## Finding the pressure at which PbSe (rock salt) reaches a target density

The question is at which pressure the density of PbSe (rock salt) reaches 8.9 g/cm³, within 0.1 g/cm³. We answer it with r2SCAN+rVV10 calculations in VASP 6.6.1. The available runs are at 0, 2, 4 and 6 GPa only.

The first calculation is at 4 GPa, and it gives 8.7 g/cm³. So far the result is too low. The physics helps here: pressure raises the density. Following that, we run 6 GPa and obtain 9.0 g/cm³.

This is close enough to 8.9 g/cm³, within the tolerance. The search ends after two runs. For exactly 8.9 g/cm³, interpolation gives a setting of about 5.33 GPa.